Sought: the strain along [0001] under uniaxial stress that gives ZrTi4N5 (R-3m) a volume per atom of 10.20 Å³ ± 0.01 Å³. Method: PET-OMat-S. Program: UPET. Calculations are available only at -1, 0, +1 and +2 %.

Starting at 0 %, the value obtained is 10.12 Å³.

It is known that stretching a crystal usually gives it more volume. As the value so far is too low, the search continued with +2 %. The result was 10.20 Å³. This meets the target within the tolerance. No further runs were made.